At which strain along [100] under uniaxial stress does the effective electron mass of V2MoO8 (Cmm2) reach 0.85 mₑ, within 0.01 mₑ? We answer this with PBEsol calculations in GPAW. We can only run the calculation at -1.5, -0.75, 0, +0.75 and +1.5 %. No other settings are available.

The first setting is 0 %. It gives 0.93 mₑ.

This is too high. One run does not show which way to go, so we try +1.5 %. It gives 0.85 mₑ.

The result at +1.5 %, 0.85 mₑ, lies within the tolerance. We stop after two runs.